## Search for the biaxial strain in the (110) plane that gives C (Ia-3) a target minimum direct gap

At which biaxial strain in the (110) plane does C (Ia-3) have a minimum direct gap of 2.419 eV? A deviation of up to 0.010 eV is accepted. The search uses LDA calculations run in Quantum ESPRESSO. The geometries come from a prior relaxation with r2SCAN. Only the settings -2.4, -1.2, 0, +1.2 and +2.4 % are available for runs.

At 0 %, the first run gives 2.521 eV. The value is too high. A single run cannot show the direction. So a second run is made at +2.4 %, giving 2.576 eV. The direction was wrong. A run at -1.2 % follows on the other side and gives 2.417 eV. The tolerance is met. The search concludes with three runs in total. The exact target of 2.419 eV corresponds to about -1.18 %. This follows from interpolation between runs.